Selecting from crystals that contain tungsten by density of states near the Fermi level

The question is which of 8 crystals that contain tungsten has a density of states near the Fermi level of 0.25 states/eV per atom, within 0.02 states/eV per atom. The density of states near the Fermi level is calculated for one candidate at a time with HSE06 in VASP. Before these calculations, all structures were relaxed with r2SCAN. The following table gives the mean atomic mass of each candidate, which is already known.

| candidate | structure | mean atomic mass (u) |
|---|---|---|
| VWSi2C4 | P3m1 | 42 |
| TaWSi2C4 | P3m1 | 59 |
| WAs2 | Cmc2_1 | 111 |
| NbW | Cmmm | 138 |
| NbW | Fd-3m | 138 |
| PtRu2W | Amm2 | 145 |
| WAs2 | C2/m | 111 |
| NbWSi2C4 | P3m1 | 48 |

Earlier results for crystals that contain tungsten show that those with a higher mean atomic mass mostly have a higher density of states near the Fermi level, and this guides the choice. Starting with NbW (Fd-3m), the calculation gives 0.61 states/eV per atom. The value lies above the target, so the search turns to a lower mean atomic mass and takes NbWSi2C4, at 48 u. This gives 0.24 states/eV per atom. Its value matches the target of 0.25 states/eV per atom within the tolerance, so the search ends here.